Which of 10 crystals of three elements has a formation energy of -3.27 eV/atom, within 0.10 eV/atom? The formation energy is calculated with SevenNet-l3i5 in SevenNet 0.13.0, one candidate at a time. For every candidate, the mean atomic mass is already known:

| candidate | mean atomic mass (u) |
|---|---|
| LiGaO2 (P4_12_12) | 27 |
| Cd4PbS5 (C2/m) | 82 |
| ScAlO3 (R32) | 24 |
| Ga3In2N5 (C2) | 51 |
| Cu2AgSn (Pm) | 88 |
| NiRu2Si6 (Immm) | 48 |
| HfTiO4 (Pmn2_1) | 48 |
| TiSnO4 (Pmn2_1) | 38 |
| ZrSnO4 (P-4m2) | 46 |
| Ti4Ni3P8 (P-4m2) | 41 |

Past calculations on crystals of three elements point to a trend. A higher mean atomic mass mostly comes with a higher formation energy. This guides the choice of candidates.

The search opens with Cu2AgSn. Its formation energy is 0.03 eV/atom.

That is too high, so the next candidate should have a lower mean atomic mass. The choice is TiSnO4, whose mean atomic mass is 38 u. It gives -2.31 eV/atom.

This is above the target. A candidate with a lower mean atomic mass should help, and ScAlO3 has one, at 24 u. Its result is -3.19 eV/atom.

It lies within the tolerance, so this is the crystal that was sought. The search took three runs.